**Finding a crystal with a set degree of spin polarisation near the Fermi level among crystals of space group R3**

We searched 9 crystals of space group R3 for a degree of spin polarisation near the Fermi level of 87.62 % within 2.00 %, running PBEsol in SIESTA 5.4.2 on one candidate at a time. The table below lists the volume per atom of each candidate from earlier calculations.

```json
[
  {"candidate": "Al2RuBiO6", "volume per atom (Å³)": 10.5},
  {"candidate": "GaCo4Ge3", "volume per atom (Å³)": 12.1},
  {"candidate": "Fe2RuBiO6", "volume per atom (Å³)": 11.4},
  {"candidate": "InCo4Ge3", "volume per atom (Å³)": 12.9},
  {"candidate": "TiFe3O6", "volume per atom (Å³)": 9.7},
  {"candidate": "LaFe2SbO6", "volume per atom (Å³)": 11.4},
  {"candidate": "AlCo4Ge3", "volume per atom (Å³)": 12.0},
  {"candidate": "ScAl2RuO6", "volume per atom (Å³)": 9.8},
  {"candidate": "ZnCo4Ge3", "volume per atom (Å³)": 12.0}
]
```

For crystals of space group R3, a larger volume per atom had mostly come with a lower degree of spin polarisation near the Fermi level in earlier results, so the search followed that trend.

The search began with AlCo4Ge3, at 50.82 %. Too low: the next choice was Al2RuBiO6, whose volume per atom was smaller at 10.5 Å³. The result was 94.11 %. The result was above the target, so Fe2RuBiO6 came next, at a larger volume per atom of 11.4 Å³. It gave 87.63 %. This crystal was the one sought, which ended the search.